At which strain along [0001] under uniaxial stress does the density of Co3Rh (P-6m2) reach 10.12 g/cm³, within 0.01 g/cm³? This is determined by calculations with PBEsol in GPAW 26.7.0. Only the settings -1, -0.5, 0, +0.5 and +1 % are available for calculation.

Run 1, at +1 %: 10.03 g/cm³. Because stretching a crystal usually lowers its density, and the value obtained so far is too low, the search was moved to 0 %. This run gave 10.08 g/cm³.

A straight line through the last two runs reaches the target at about -0.80 %. The nearest available setting, -1 %, gives 10.14 g/cm³. By a straight line through the two latest results, the target lies at about -0.67 %. The run at -0.5 %, nearest to it, gives 10.11 g/cm³. The result lies within the tolerance of the target, so the search was ended after four runs.